Search of films that contain cadmium for a given ionisation energy

Target: an ionisation energy of 5.340 eV within 0.030 eV, among 11 films that contain cadmium. Each candidate is calculated in turn with LDA in VASP.

Values of mean nearest-neighbour distance for the candidates, taken from earlier calculations:

| candidate | crystal structure | film | mean nearest-neighbour distance (Å) |
|---|---|---|---|
| CdPbTeSe(11-20) | R3m | 4.2 Å | 2.6788 |
| ZnCdHgS3(010) | Imm2 | 7.9 Å | 2.3638 |
| Zn2CdTe3(11-20) | P3m1 | 8.7 Å | 2.5976 |
| Zn3Cd2Se2S3(11-20) | R3m | 5.9 Å | 2.3476 |
| CdHgAsI(11-20) | R3m | 4.4 Å | 2.5878 |
| CdSb(010) | Pbca | 12.2 Å | 2.7620 |
| CdTe(10-10) | wurtzite | 11.8 Å | 2.7400 |
| ZnCd2Hg3Te6(010) | Cm | 6.7 Å | 2.6888 |
| Cd2TeS(11-20) | P3m1 | 8.6 Å | 2.5313 |
| MgCdTe2(11-20) | P3m1 | 9.1 Å | 2.7265 |
| CdHgTeS(11-20) | P3m1 | 4.3 Å | 2.5016 |

In earlier results for films that contain cadmium, the ionisation energy is mostly lower where the mean nearest-neighbour distance is larger. Candidates are chosen accordingly.

1. First candidate: Zn3Cd2Se2S3(11-20), giving 6.156 eV.
2. Too high. Next is Zn2CdTe3(11-20), whose mean nearest-neighbour distance is larger at 2.5976 Å, giving 5.376 eV.
3. To bring the value down, CdPbTeSe(11-20) with a larger mean nearest-neighbour distance (2.6788 Å) is calculated next: 5.179 eV.

Search ended without a match after three runs. From the results and the search rule, the wanted crystal should have a mean nearest-neighbour distance between 2.5976 Å and 2.6788 Å, but no untried candidate falls in that range. Closest result: Zn2CdTe3(11-20), at 5.376 eV.